A search among crystals of two elements for a chosen transverse speed of sound

The search covered 11 crystals of two elements, and the aim was a transverse speed of sound of 1.82 km/s, within 0.10 km/s. The transverse speed of sound was obtained for each candidate in turn with SevenNet-0 in SevenNet.

The mean nearest-neighbour distance of each candidate was known from earlier calculations and is listed in the following table.

| candidate | structure | mean nearest-neighbour distance (Å) |
|---|---|---|
| ZrV3 | Fm-3m | 2.7364 |
| MoN | WC type | 2.1915 |
| KSn2 | cubic Laves | 3.4474 |
| HfN | WC type | 2.2974 |
| GaAs | zinc blende | 2.4904 |
| TiN | rock salt | 2.1266 |
| GeC7 | P-43m | 1.6133 |
| NbW3 | P2/m | 2.7439 |
| PdPt | P4/mmm | 2.7745 |
| MgO | rock salt | 2.1273 |
| Ni2Mo | P6_3/mmc | 2.4483 |

The selection was guided by earlier results for crystals of two elements, in which the transverse speed of sound was mostly lower where the mean nearest-neighbour distance was larger.

1. For Ni2Mo, the first candidate, the transverse speed of sound was 2.65 km/s.
2. The value lay above the target. The next candidate therefore had a larger mean nearest-neighbour distance: ZrV3, with 2.7364 Å, which gave 1.49 km/s.
3. The value lay below the target. The next candidate therefore had a smaller mean nearest-neighbour distance: GaAs, with 2.4904 Å, which gave 2.29 km/s.

The search ended without a match. Taken together with the rule that had guided it, the results indicated that the desired crystal would have its mean nearest-neighbour distance between 2.4904 Å and 2.7364 Å, yet none of the candidates still untried fell within that range. The nearest value obtained was that of ZrV3, at 1.49 km/s.